The question is which biaxial strain in the (001) plane brings the minimum direct gap of HfTiO4 (C2/m) to 2.970 eV within 0.004 eV. I calculate this with PBEsol in GPAW. I could only run the calculations at -1.6, -0.8, 0, +0.8 and +1.6 %.

My first run is at 0 % and yields 2.993 eV. The value is too high. With only one run the direction is unknown, so I try +0.8 % next, which gives 2.980 eV. The last two runs, joined by a straight line, point to about +1.42 %. I take +1.6 % as the nearest setting and obtain 2.970 eV. This falls within the tolerance, so I ended the search.